Using SIESTA with LDA, we search for the biaxial strain in the (110) plane at which ZnSe (zinc blende) has a band gap of 0.98 eV, to within 0.02 eV. Runs can be done at 0, +1, +2 and +3 %, but not at any setting in between or beyond.

We start at 0 % and get 1.38 eV. Starting at one end of the range gave a value above what we want. From here the search can only go one way, so we try +1 %. The result is 1.25 eV.

From a straight line through the two latest results, the target should be reached at about +3.1 %. Running at +3 %, the nearest option, gives 0.97 eV. This result is close enough, so no further runs are needed.